Target: a volume per atom of 33.385 Å³ for SiSn2Pb (R3m), within 0.040 Å³. Variable: strain along [0001] under uniaxial stress. Method: PBEsol in CP2K. The available settings are limited to -2, -1, 0, +1 and +2 %.

The first run, at 0 %, gives 33.577 Å³. Stretching a crystal usually gives it more volume. With the value too high, the next run uses -1 % and gives 33.392 Å³. This meets the target of 33.385 Å³ within tolerance, so no further runs are needed.